Tuning the volume per atom of AlIn3As4 (R3m) through the biaxial strain in the (0001) plane

Using CHGNet 0.3.0+D3(BJ) in the chgnet package, we determine the biaxial strain in the (0001) plane at which AlIn3As4 (R3m) attains a volume per atom of 26.768 Å³, to within 0.020 Å³. We compute this quantity only at -1.5, -0.75, 0 and +0.75 %.

At 0 %, the calculation yields 26.657 Å³. The value so far is too low. Since stretching a crystal usually gives it more volume, the next run uses +0.75 %, which gives 26.773 Å³. This result lies within the tolerance, and the search ends.